Goal: a bulk modulus of 117.60 GPa, within 6.00 GPa, among 15 crystals of three elements. Method PET-MAD-S 1.6, program UPET 0.3.1, one crystal per run.

Candidates with their volume per atom, as calculated before:

| candidate | volume per atom (Å³) |
|---|---|
| MgAuAs (P6_3mc) | 19.4 |
| Pd3PtGe4 (Pm) | 16.3 |
| Na9SbP2 (Immm) | 22.4 |
| ZrTaB2 (R-3m) | 13.4 |
| ZrHfB2 (Pmc2_1) | 13.2 |
| TiMoGe2 (P4mm) | 15.5 |
| RbBaI3 (Pnma) | 47.2 |
| TiCu4W3 (I4mm) | 14.0 |
| Al3As2P (Imm2) | 22.1 |
| Cd3Os4Si3 (C2/m) | 15.0 |
| Ta2NbGe6 (C222) | 16.0 |
| GaAlP2 (R3m) | 20.4 |
| YPd3Ge (P4mm) | 18.5 |
| HfSiC2 (R3m) | 13.1 |
| NbVC (I-4m2) | 12.8 |

Among crystals of three elements, those with a larger volume per atom have mostly had a lower bulk modulus in earlier results, so the search uses volume per atom as a guide.

1. Run 1, RbBaI3: bulk modulus 12.56 GPa.
2. Below target, so smaller volume per atom next: Na9SbP2, volume per atom 22.4 Å³, gives 25.21 GPa.
3. This is too low, so the next candidate has a smaller volume per atom: NbVC, with 12.8 Å³. It gives 185.40 GPa.
4. From the last two results, linearly, target at volume per atom ≈ 16.9 Å³. Pd3PtGe4 comes closest with 16.3 Å³ and gives 123.10 GPa.

Accepted as the crystal looked for. Total: four runs.